# Finding the share of W replaced by Mo that gives WS3 (P4/ncc) a chosen formation energy

We want the share of W replaced by Mo at which WS3 (P4/ncc) has a formation energy of −0.5034 eV/atom, give or take 0.0030 eV/atom, and find it with r2SCAN+D3(BJ) in VASP 6.6.1. Any answer must be taken from the settings that can actually be run, which are 0, 25, 50, 75 and 100 %.

A first calculation at 25 % yields −0.4729 eV/atom.

Too high, then, and with one run there is no telling which direction helps. A run at 50 % follows and yields −0.4891 eV/atom.

The linear estimate based on the last two results is about 72 %, so the next run is at 75 %, the nearest available setting. It gives −0.5049 eV/atom.

With −0.5049 eV/atom at 75 %, the target of −0.5034 eV/atom is met, after three runs in total.